Problem: which of 9 crystals that contain rhodium has a net spin moment per atom outside the frozen 4f shells of 0.4 μB within 0.1 μB? The net spin moment per atom outside the frozen 4f shells is calculated one candidate at a time with PBE+U in VASP 6.6.1. Known volume per atom of the candidates (earlier calculations):

```
candidate             volume per atom (Å³)
Eu3Dy2Rh3 (P6_3/mcm)                 25.60
Gd2Tm3Pd2Rh4 (Pbam)                  20.29
Eu2ErRh (Pnma)                       31.42
Sm2MnRhO6 (P2_1/c)                   12.09
Gd3Dy10Cu7Rh4 (R3m)                  22.94
NdGdCd2Rh2 (Pnma)                    22.13
Eu4ErAl18Rh6 (F-43m)                 19.92
Eu2ErRh2Ge2 (Pbcm)                   22.50
Nd2MnRhO6 (P2_1/c)                   12.38
```

The choice is guided by earlier results for crystals that contain rhodium, in which a larger volume per atom was mostly accompanied by a larger net spin moment per atom outside the frozen 4f shells.

The first run, on Eu3Dy2Rh3, yields 2.7 μB. Since the value lies above the target, Nd2MnRhO6 is chosen for its smaller volume per atom of 12.38 Å³. It yields 0.4 μB. With this result the crystal matches the target of 0.4 μB within the tolerance, and the search stops.